Looking through films that contain sodium for the right minimum direct gap

Among 12 films that contain sodium, I'm looking for one whose minimum direct gap comes to 0.564 eV, within 0.070 eV. Method: PBEsol in VASP 6.6.1, one candidate per run.

From earlier calculations, the mean nearest-neighbour distance of each candidate is already known:

| candidate | crystal structure | film | mean nearest-neighbour distance (Å) |
|---|---|---|---|
| NaMgSb(101) | P4/nmm | 11.8 Å | 2.94 |
| NaNO2(100) | Imm2 | 5.3 Å | 1.55 |
| NaSnSb(10-10) | P6_3mc | 3.7 Å | 2.88 |
| NaAgO2(100) | C2/m | 11.2 Å | 2.09 |
| NaBiS2(010) | Fdd2 | 5.8 Å | 2.61 |
| NaMgAs(001) | P4/nmm | 14.2 Å | 2.82 |
| Na2Mg2SbAs(110) | Pmma | 6.7 Å | 2.78 |
| Na2CdSnS4(001) | I-42m | 13.1 Å | 2.56 |
| Na3PSeS3(001) | – | 14 Å, Se at the surface | 2.37 |
| NaSbTe2(11-20) | R-3m | 4.4 Å | 2.85 |
| NaYbS2(11-20) | R-3m | 7.7 Å | 2.61 |
| NaMoO3F(010) | P2_1/m | 3.7 Å | 1.87 |

Guide for the choice: in earlier results for films that contain sodium, those with a larger mean nearest-neighbour distance mostly have a smaller minimum direct gap. Candidate 1 is Na2CdSnS4(001), with a minimum direct gap of 0.720 eV. Too high. Going to a larger mean nearest-neighbour distance, I picked NaBiS2(010) (2.61 Å), which gives 0.989 eV. With NaBiS2(010), the result moved off target despite its mean nearest-neighbour distance. The search goes on. Since the result lies above the target, we turn to a crystal with a larger mean nearest-neighbour distance. This is Na2Mg2SbAs(110), at 2.78 Å, and it gives 0.671 eV. A linear estimate from the two most recent results suggests a mean nearest-neighbour distance of approximately 2.84 Å. The nearest remaining candidate is NaSbTe2(11-20), with 2.85 Å, which yields 1.549 eV. Against the rule of thumb, NaSbTe2(11-20) moved away from the target. Mean nearest-neighbour distance is a guide, not the whole story. Since the result is above target, NaMgSb(101) is chosen for its larger mean nearest-neighbour distance of 2.94 Å. It gives 0.530 eV. That matches the target of 0.564 eV, and the search is done after five runs.